This section determines the strain along [11-20] under uniaxial stress that gives ScAlMgO4 (R3m) a volume per atom of 10.808 Å³, within 0.005 Å³, from rigid-ion Morse calculations in LAMMPS. The available settings are limited to -1.6, -0.8, 0, +0.8 and +1.6 %.

We start at 0 % and obtain 10.755 Å³. We know that stretching a crystal usually gives it more volume. As the present value is too low, the search continues with +0.8 % and obtains 10.782 Å³.

The last two runs define a straight line that meets the target at about +1.57 %. We therefore calculate at +1.6 %, the nearest option, which gives 10.807 Å³. The search therefore ends after three runs, since the result falls within the tolerance.

The following table collects every run from this section, in the order of execution.

| strain (%) | volume per atom (Å³) |
|---|---|
| 0 | 10.755 |
| 0.8 | 10.782 |
| 1.6 | 10.807 |